**Screening crystals that contain cadmium by band gap**

The search asks which of 15 crystals that contain cadmium has a band gap of 1.28 eV, within 0.10 eV. The band gap is calculated with r2SCAN in GPAW 26.7.0, one candidate at a time.

The known mean atomic masses of the candidates are given in the table that follows.

```
candidate      structure  mean atomic mass (u)
CdSnPbCl6           P312                  72.3
CdSiP2             I-42d                  50.6
Cd3Os4Si3           C2/m                 118.2
CaCdC2O6          P2_1/c                  27.3
CdPb3Te2Se2           Cm                 143.4
Zn3CdTe2SeS         P3m1                  84.3
Mg2BeCd2HgSe6         Pm                  79.7
CdPbTeS              R3m                 119.8
CdGe2SnO7             C2                  44.4
Zn2Cd3Te5           Imm2                 110.6
ZnCdSiGeO6            R3                  37.4
Zn4Cd4Te5Se3          Pm                  99.1
CdHg2Te3            P3m1                 149.4
Cd4TeS3             P3m1                  84.2
Cd3SeS2             Imm2                  80.1
```

In earlier results for crystals that contain cadmium, a smaller band gap mostly appears together with a higher mean atomic mass, and the search used this relation to decide which candidates to calculate. For Zn3CdTe2SeS, the first crystal tried, the result is 0.29 eV. To bring the value up, the search turns to CdGe2SnO7, which has a lower mean atomic mass of 44.4 u. Its result is 2.59 eV. The last two results, joined by a straight line, point to a mean atomic mass of about 67.1 u. Since CdSnPbCl6 comes nearest among those left, with 72.3 u, it is calculated next and gives 2.17 eV. Since the value lies above the target, the search moves to a higher mean atomic mass and takes Cd4TeS3 (84.2 u), which yields 0.26 eV. A linear estimate from the last two results suggests a mean atomic mass of about 77.8 u. Among the crystals not yet calculated, Mg2BeCd2HgSe6 is the closest, at 79.7 u, and its result is 1.57 eV. To bring the value down, the search turns to Cd3SeS2, which has a higher mean atomic mass of 80.1 u. Its result is 1.27 eV. The search ends with Cd3SeS2, whose value of 1.27 eV meets the target after six runs in total.